Among 9 films that contain sodium, we look for one with an ionisation energy of 5.5 eV ± 0.2 eV. Candidates are calculated one by one with PBE in VASP 6.6.1.

Known band gaps of the candidates, from earlier calculations:

```
candidate       crystal structure    film  band gap (eV)
NaC(110)                 I4_1/acd   9.6 Å           3.35
KNaSe(001)                   Pnma   8.8 Å           1.76
Na2Te(010)                   Pnma   7.2 Å           1.60
NaLiCl2O8(010)               Amm2   6.8 Å           5.41
CsNaCl2(11-20)               R-3m   6.7 Å           3.96
NaSb(001)                  P2_1/c  11.2 Å           0.81
Na4H3F(110)                P4/mmm   9.6 Å           3.44
Na2S(010)                    Pnma   8.6 Å           1.88
NaInF4(11-20)                R-3m   3.9 Å           4.78
```

In earlier results for films that contain sodium, band gaps and ionisation energies mostly rise together. A larger band gap thus suggests a higher ionisation energy.

1. The first candidate is NaLiCl2O8(010). Its ionisation energy comes out as 7.7 eV.
2. The result is above the target. A smaller band gap is needed, so Na4H3F(110) (3.44 eV) comes next and gives 4.3 eV.
3. By a straight line through the last two points, the target lies near a band gap of 4.14 eV. CsNaCl2(11-20), with 3.96 eV, comes closest and gives 5.5 eV.

That is the crystal we were looking for, found after three runs.